The search covers 11 crystals of space group R3m, with the goal of a density of 4.119 g/cm³ within 0.100 g/cm³. One candidate at a time is calculated with SevenNet-l3i5, run in SevenNet. Each candidate's mean atomic mass, which is already available, is given in the table below.

```
candidate    mean atomic mass (u)
ZnGaPS                      49.53
Sr3CaAl6O13                 29.25
GaIn4As5                    90.36
Zr4SeS7                     55.69
MgSc3ZnAlO8                 27.11
CoIrRu2Si8                  56.50
Mg4CdTe5                    84.76
MgZnSe2                     61.91
Fe2Co2Ni                    57.65
Zn3Cd2Te2S3                 77.23
Ga2SbAs                     84.03
```

Among crystals of space group R3m, a higher mean atomic mass has mostly gone together with a higher density in earlier results, and the search uses this as a guide.

The search starts with ZnGaPS. Its calculated density is 3.988 g/cm³.

To raise the value toward the target, we move to a higher mean atomic mass with Zr4SeS7, whose mean atomic mass is 55.69 u. Its result is 3.794 g/cm³.

The calculation for Zr4SeS7 did not follow the rule of thumb, as its result lies further from the target. The mean atomic mass is thus only a rough guide, and the search proceeds. To raise the value toward the target, we move to a higher mean atomic mass with MgZnSe2, whose mean atomic mass is 61.91 u. Its result is 4.053 g/cm³.

The result falls within the tolerance, so this crystal is the one sought, found after three runs.